Among 11 films with (11-20) faces that contain nitrogen, we look for a band gap of 1.44 eV with a tolerance of 0.07 eV. The band gap of each candidate is calculated with PBEsol in GPAW, one at a time. The following table gives the mean nearest-neighbour distance of the candidates, taken from earlier calculations.

```
candidate       crystal structure   film  mean nearest-neighbour distance (Å)
ZnCdNCl(11-20)                R3m  6.9 Å                               2.0652
MgGeN2(11-20)                R-3m  7.4 Å                               1.9997
Nb2CN(11-20)                 P3m1  4.9 Å                               1.9910
Al2PN(11-20)                  R3m  6.9 Å                               1.9762
Ba2N(11-20)                  R-3m  7.9 Å                               2.5002
BN(11-20)                wurtzite  6.4 Å                               1.4900
TaN(11-20)                WC type  7.3 Å                               2.1347
Al3AsPN(11-20)               P3m1  7.3 Å                               2.1129
ZnSiN2(11-20)                 R3m  6.1 Å                               1.7528
YNbSN2(11-20)               P-6m2  7.3 Å                               2.1188
AlBSbN(11-20)                P3m1  3.4 Å                               1.7166
```

Earlier results for films with (11-20) faces that contain nitrogen show that those with a larger mean nearest-neighbour distance mostly have a smaller band gap. This rule guides the choice of the next candidate.

We start with Al2PN(11-20), which gives 1.32 eV.

To raise the result, we choose a smaller mean nearest-neighbour distance. The candidate ZnSiN2(11-20) (1.7528 Å) gives 1.47 eV.

This result is within the tolerance, so this is the crystal being sought.